Tuning the film height of AgF (single layer) by biaxial strain in its plane

Calculations with AM05 in SIESTA 5.4.2 are used to find the biaxial strain in its plane that gives AgF (single layer) a film height of 3.046 Å, with a tolerance of 0.020 Å. Runs are available at -2, -1, 0, +1 and +2 % and at no intermediate or further settings.

The first calculation is done at -2 % and gives 3.240 Å. With the first run at the edge of the range giving too high a value, the search could only move in one direction. 0 % was therefore used next and gave 3.035 Å. The result is within the tolerance, which ends the search. In total, two runs were needed. An interpolation between the runs gives about -0.11 % for exactly 3.046 Å.